Adjustment of biaxial strain in the (001) plane to reach a specified mean nearest-neighbour distance for Cu2SnS3 (Cc)

For Cu2SnS3 (Cc), the biaxial strain in the (001) plane yielding a mean nearest-neighbour distance of 2.3213 Å to within 0.0020 Å is sought. SevenNet-0 calculations with SevenNet 0.13.0 are used for this purpose. Runs could be performed at -2.4, -1.2, 0, +1.2 and +2.4 % only.

An initial run at +1.2 % yields 2.3405 Å. Because stretching a crystal usually moves its atoms apart and the current value was too high, -1.2 % was chosen for the next run, giving 2.3212 Å.

The target of 2.3213 Å is thus met within the tolerance, and no further runs were required. The setting corresponding to exactly 2.3213 Å is estimated by interpolation at roughly -1.19 %.